The task is to find, among 14 crystals of four elements, one whose mean nearest-neighbour distance is 2.33 Å to within 0.03 Å. Each candidate is calculated in turn with PET-MAD-S 1.6 in UPET 0.3.1.

Here are the candidates together with their known mean atomic mass.

<table>
<tr><th>candidate</th><th>structure</th><th>mean atomic mass (u)</th></tr>
<tr><td>CaZrIn10Rh2</td><td>Pmmm</td><td>106</td></tr>
<tr><td>TaVIn2O8</td><td>Amm2</td><td>49</td></tr>
<tr><td>LuYAl4C4</td><td>P4/m</td><td>42</td></tr>
<tr><td>YAl2InN4</td><td>P2/m</td><td>39</td></tr>
<tr><td>Li2TaAgO4</td><td>P-6m2</td><td>46</td></tr>
<tr><td>Na3ScBr4F2</td><td>I4/mmm</td><td>47</td></tr>
<tr><td>ZnCd2Br4F2</td><td>Pmmm</td><td>72</td></tr>
<tr><td>AlGa2Sb2As</td><td>Imm2</td><td>81</td></tr>
<tr><td>K2AgWCl6</td><td>Fm-3m</td><td>58</td></tr>
<tr><td>Cs2PtClF5</td><td>I4mm</td><td>66</td></tr>
<tr><td>ScAg3Cl4F2</td><td>I4/mmm</td><td>55</td></tr>
<tr><td>In5SbAsP3</td><td>R3m</td><td>86</td></tr>
<tr><td>CsYHgSe3</td><td>Cmcm</td><td>110</td></tr>
<tr><td>Y4InAgHg2</td><td>R-3m</td><td>122</td></tr>
</table>

Earlier results for crystals of four elements suggest a trend: a higher mean atomic mass usually comes with a larger mean nearest-neighbour distance. The choice of candidates follows this trend.

The search starts at K2AgWCl6, and the mean nearest-neighbour distance we obtain is 2.68 Å. That is too high, so we turn to a crystal with a lower mean atomic mass: YAl2InN4, with 39 u. It gives 2.14 Å. A linear estimate from the last two results points to a mean atomic mass near 46 u. The closest remaining candidate is Li2TaAgO4 (46 u), which gives 2.00 Å. The result for Li2TaAgO4 moved away from the target, against the rule of thumb. So mean atomic mass is not all that counts, and we carry on with the search. To bring the result up, we pick a crystal with a higher mean atomic mass, namely ScAg3Cl4F2 at 55 u. The calculation gives 2.32 Å. With 2.32 Å, ScAg3Cl4F2 is within range of 2.33 Å. The search took four runs.